The aim here is to find the biaxial strain in the (0001) plane at which Al2O3 (R3m) attains a mean nearest-neighbour distance of 1.8441 Å, to within 0.0020 Å. The answer comes from calculations with rigid-ion Morse, run in LAMMPS. Calculations are available only at the following settings: -0.75, 0, +0.75 and +1.5 %.

Starting at +1.5 % gives a value of 1.8543 Å.

It is well established that stretching a crystal usually moves its atoms apart. As the current result was too high, the setting 0 % was the sensible next choice, and it returned 1.8406 Å.

Since the target falls between the values found at 0 % and +1.5 %, a setting in between, +0.75 %, is tried next. The result is 1.8483 Å.

The search ended without a match. The target of 1.8441 Å falls between the results for the adjacent settings 0 % and +0.75 %, but both miss it by more than the tolerance allows. The nearest result came from 0 %, with 1.8406 Å. Interpolating linearly between the two suggests the target would be reached at about +0.34 %.

Taken together, the runs described above are set out in the table that follows, in chronological order.

\begin{tabular}{lr}
\hline
strain (\%) & mean nearest-neighbour distance (Å) \\
\hline
1.5 & 1.8543 \\
0 & 1.8406 \\
0.75 & 1.8483 \\
\hline
\end{tabular}